**Choice of a crystal with a prescribed transverse speed of sound from crystals that contain tin**

To find which of 12 crystals that contain tin has a transverse speed of sound of 3.03 km/s within 0.20 km/s, I calculated the candidates one by one using VASP at the PBEsol level. The table below lists the mean nearest-neighbour distance of each candidate, taken from earlier calculations.

| candidate | mean nearest-neighbour distance (Å) |
|---|---|
| Mg4GeSnO8 (P2/m) | 1.9834 |
| TiCo2Sn (Heusler) | 2.5997 |
| Sn4Te3Se (P4/mmm) | 3.0609 |
| SrSnB2O6 (R-3) | 1.5645 |
| InAuSn2 (P4/mmm) | 3.1671 |
| Si3SnO8 (P2) | 1.7846 |
| Si7SnC8 (Pm) | 1.8941 |
| NaTiSnBiO6 (R3) | 2.0547 |
| Sn2CO6 (C2) | 1.6351 |
| ZnSnAs2 (I-42d) | 2.4953 |
| NaSn3 (Cu3Au type) | 3.3077 |
| VCo2Sn (Heusler) | 2.5701 |

The choice was guided by earlier results for crystals that contain tin, in which a larger mean nearest-neighbour distance mostly came with a lower transverse speed of sound.

A first calculation for Mg4GeSnO8 gave 4.38 km/s. This is too high, so I turned to a crystal with a larger mean nearest-neighbour distance: ZnSnAs2, whose mean nearest-neighbour distance is 2.4953 Å. It gave 2.41 km/s. To bring the value up, I chose NaTiSnBiO6, whose mean nearest-neighbour distance is smaller at 2.0547 Å. Its result was 3.19 km/s. This crystal is the one that was sought, and the search ended after three runs.